Adjusting biaxial strain in the (001) plane to reach a given band gap in SnS (Pnma)

At which biaxial strain in the (001) plane does SnS (Pnma) have a band gap of 0.78 eV, within 0.01 eV? This is determined with WC calculations in FLEUR. Before the calculations, each structure was relaxed with HSE06. The available settings are limited to -3, -1.5, 0, +1.5 and +3 %. No other values can be run.

The first run, at 0 %, gives 0.88 eV. This is too high, and one run does not show which direction lowers it. A second run at -3 % gives 0.79 eV. The target is met within the tolerance, which ends the search.